The aim here is to find the thickness of a film with (111) faces that gives Co (fcc) a density of states near the Fermi level of 0.775 states/eV per atom, within 0.003 states/eV per atom. All runs use PBEsol, in VASP 6.6.1. The calculations cover only the settings 4, 8, 12 and 16 Å.

The first run, at 8 Å, gives 0.780 states/eV per atom.

This lies above the target. To find the direction, a second run is made at 12 Å. The result is 0.941 states/eV per atom.

This step went in the wrong direction. A run on the other side, at 4 Å, gives 0.773 states/eV per atom.

This meets the target of 0.775 states/eV per atom within the tolerance. The search is complete.